**Finding the pressure at which BaSrZr2O6 (P4/mmm) attains a chosen lattice parameter c**

Using rigid-ion Morse in LAMMPS, I searched for the pressure at which the calculated lattice parameter c of BaSrZr2O6 (P4/mmm) equals 4.1545 Å to within 0.0020 Å. Calculations can be carried out only at the following settings: 0, 1.5, 3, 4.5 and 6 GPa.

My first run used 1.5 GPa and gave a value of 4.1647 Å. The value obtained so far was too high. Since pressure usually shortens the lattice parameters, I chose 4.5 GPa as the next setting, which gave 4.1434 Å. From a linear estimate through the last two points, the target should lie at roughly 2.9 GPa. I chose 3 GPa as the nearest available setting, which gave 4.1538 Å. This is close enough to 4.1545 Å to fall within the tolerance, so no further runs were needed.